### Setting the lattice parameter a of Ti2VCu3 (P3m1) through the choice of pressure

Which pressure gives Ti2VCu3 (P3m1) a lattice parameter a of 2.5900 Å, within 0.0020 Å? Runs with AM05 in SIESTA 5.4.2 settle it. No setting other than 0, 2, 4, 6 and 8 GPa can be run.

At 0 GPa, the first result is 2.6146 Å. The value so far is too high. Since pressure usually shortens the lattice parameters, the next setting is 2 GPa, which gives 2.6027 Å.

A straight line through the last two runs reaches the target near 4.1 GPa. The nearest available setting is 4 GPa, which gives 2.5908 Å. The result is close enough to 2.5900 Å, and the search ends here.